The question is which of 9 crystals of four elements has an effective electron mass equal to 0.14 mₑ to within 0.03 mₑ. Candidates are calculated one after another with GLLB-SC, using GPAW. Atomic positions and cell parameters were taken from a preceding LDA relaxation. Earlier calculations give the following values of band gap for the candidates.

\begin{tabular}{lr}
\hline
candidate & band gap (eV) \\
\hline
Ba4Zr3HfO12 (Im-3m) & 6.3 \\
Zn5CdSe3S3 (Cm) & 2.3 \\
CsPbBr2F (P4/mmm) & 3.0 \\
Sc2AlGaO6 (P-6m2) & 6.0 \\
AlGaIn2As4 (Pmm2) & 1.1 \\
Zn5CdTe3Se3 (Cm) & 1.5 \\
Ba3SrTa2O9 (P-3m1) & 6.2 \\
Li2NbBiO6 (R3) & 3.4 \\
Zn4Si3GeN8 (P1) & 5.0 \\
\hline
\end{tabular}

Among crystals of four elements, a larger band gap has mostly gone with a larger effective electron mass in earlier results. The next candidate is chosen on this basis.

Starting with Zn4Si3GeN8, the calculation yields an effective electron mass of 0.31 mₑ. Above target. Selecting a smaller band gap: Li2NbBiO6, band gap 3.4 eV, result 0.82 mₑ. For Li2NbBiO6, the deviation from the target increased, against the expected tendency. This shows that band gap is not the only factor. The search proceeds. Since the value exceeds the target, the search moves to a smaller band gap. AlGaIn2As4, at 1.1 eV, gives 0.06 mₑ. From a linear estimate, the target corresponds to a band gap near 1.3 eV. Zn5CdTe3Se3, with 1.5 eV, is the nearest remaining choice and gives 0.12 mₑ. The result agrees with the target of 0.14 mₑ within the tolerance. This crystal is therefore the one sought, found after four runs.